## Matching a wanted density within a set of crystals that contain fluorine

The target is a density of 6.9 g/cm³, within 0.1 g/cm³. There are 11 crystals that contain fluorine to choose from. Each is calculated in turn with r2SCAN+rVV10 in the unnamed code.

The following table lists the candidates with their mean atomic mass, known beforehand.

```
candidate     structure  mean atomic mass (u)
Sr2GeSnF8          P4mm                    43
HfGaP2F           P-6m2                    66
Ba4Cl5F3             Pm                    65
Y2Cl3F3           P-6m2                    43
GeSnPb2F8          P4mm                    63
Sr2Ti2Bi2OF2     I4/mmm                    83
GeSnF4             P2_1                    45
SrCoF6             R-3m                    33
HfCoF6            Fm-3m                    44
InOF               Fddd                    50
NiAuF6              R-3                    46
```

Among crystals that contain fluorine, a higher mean atomic mass mostly goes with a higher density. This follows from earlier results and guides the search. Y2Cl3F3 is the first candidate. It gives 4.2 g/cm³. Too low. A crystal with a higher mean atomic mass is next. Sr2Ti2Bi2OF2 has 83 u and gives 6.9 g/cm³. The result is close enough to the target of 6.9 g/cm³. This crystal is the answer, found after two runs.